# Matching the mean nearest-neighbour distance of BaSnO3 (cubic perovskite) to a goal through the share of Ba replaced by Sr

The question here is at which share of Ba replaced by Sr the mean nearest-neighbour distance of BaSnO3 (cubic perovskite) reaches 2.260 Å, within 0.002 Å. We answer it with PBE calculations in GPAW 26.7.0. The available settings are limited to 0, 33.3, 66.7 and 100 %.

The first calculation is done at 66.7 %. It comes out at 2.221 Å. That is too low, and a single run doesn't tell us which way to go, so a second run is made at 100 %. It gives 2.220 Å. The change took us further from the target, so the next setting is 33.3 %, on the opposite side. It yields 2.242 Å. We are heading in the right direction, just not far enough yet. At 0 % the result is 2.260 Å. That is within the tolerance, so the search ends here.